# Tuning the band gap of MgSiO3 (R3c) by biaxial strain in the (0001) plane

Question: at which biaxial strain in the (0001) plane does the band gap of MgSiO3 (R3c) reach 4.727 eV, within 0.040 eV? The answer is obtained from PBE calculations in GPAW 26.7.0. Calculations are available only at -2.4, -1.2, 0, +1.2 and +2.4 %.

Starting at 0 %, the value obtained is 4.945 eV. Too high, and with a single point the direction is undetermined. A second run at +1.2 % yields 4.719 eV. This satisfies the tolerance for the target value 4.727 eV, and the search ends after two runs.